The question is at which biaxial strain in the (001) plane the mean nearest-neighbour distance of ZnTe (zinc blende) reaches 2.6460 Å, within 0.0010 Å. Calculations with rSCAN in GPAW 26.7.0 answer it. Values can be obtained at -0.8, 0, +0.8 and +1.6 %, but not in between.

At 0 %, the first run gives 2.6391 Å.

The result so far is too low. Since stretching a crystal usually moves its atoms apart, the next setting is +0.8 %. It gives 2.6456 Å.

This is within the tolerance. The search ends here.